Locating a given longitudinal speed of sound among crystals of two elements

Out of 10 crystals of two elements, the search looks for one with a longitudinal speed of sound of 5.22 km/s ± 0.09 km/s. Each candidate is calculated in turn with PET-OMat-S in UPET. The following table gives the known mean atomic mass for all candidates.

\begin{tabular}{lrr}
\hline
candidate & structure & mean atomic mass (u) \\
\hline
ZrO2 & I4/m & 41.07 \\
PdPb & NiAs type & 156.81 \\
Ta2Nb & P-3m1 & 151.60 \\
CdTe & P3\_121 & 120.00 \\
FeNi5 & Pmmm & 58.22 \\
SiGe3 & P-4m2 & 61.49 \\
LaSc7 & P-6m2 & 56.70 \\
YSb & zinc blende & 105.33 \\
Ni3Pd & Pmmn & 70.62 \\
NiAg3 & P-6m2 & 95.58 \\
\hline
\end{tabular}

Among crystals of two elements, a higher mean atomic mass has mostly gone with a lower longitudinal speed of sound in earlier results, and the search uses this as a guide.

1. The search starts with PdPb, which gives 2.96 km/s.
2. Too low, so the search moves to a lower mean atomic mass. Ni3Pd, with 70.62 u, gives 5.20 km/s.

With this result the target of 5.22 km/s is met within the tolerance, and this crystal is therefore the answer.